We seek the strain along [100] under uniaxial stress at which Mn2FeNi3 (Pmmm) has a net spin moment per atom of 1.041 μB, to within 0.006 μB, and we use PBEsol in VASP to find it. We can run the calculation only at -3, -2, -1 and 0 %.

At 0 %, the starting point, the calculation yields 1.066 μB.

With the first run at the outermost setting and its value too high, all remaining settings lie on a single side. The calculation therefore continues with −2 %, which yields 1.016 μB.

A straight line through the two latest runs meets the target near −1.0 %. The closest setting on offer is −1 %. It returns 1.043 μB.

Here the result reaches the target of 1.041 μB within the tolerance, and the search ends.